Calculations with PBEsol in VASP were used to locate the biaxial strain in the (100) plane at which the maximum zone-centre phonon frequency without LO shift of SnSiO4 (Cmmm) came to 941.0 cm⁻¹, within 6.0 cm⁻¹. Only the settings -4.5, -3, -1.5 and 0 % were available for the calculations.

The starting point was -1.5 %, with a result of 858.1 cm⁻¹.
The value so far was too low, so a second calculation was performed at -3 % to determine the direction. This gave 898.1 cm⁻¹.
Drawing a straight line through the last two points gave an estimate of about -4.6 %. The nearest available setting was -4.5 %, which gave 944.7 cm⁻¹.
This value fell within the tolerance, so the search was concluded after three runs.